### Tuning the Fermi velocity of CoMo2 (fluorite) by pressure

I now ask what pressure brings the Fermi velocity of CoMo2 (fluorite) to 3.48 ×10⁵ m/s, allowing a tolerance of 0.01 ×10⁵ m/s. To find out, I carried out a series of PBE calculations in CP2K. The atomic positions and cell shapes are those obtained by an earlier relaxation with LDA. The available data are limited to the settings 0, 1.5, 3 and 6 GPa.

At 0 GPa, the starting point, the result is 3.43 ×10⁵ m/s. I began at one end of the range of settings, and the result there was too low. All remaining candidates lie on the opposite side, so the second run uses 3 GPa. It gives 3.48 ×10⁵ m/s. With 3.48 ×10⁵ m/s at 3 GPa, the target is reached, after two runs in all.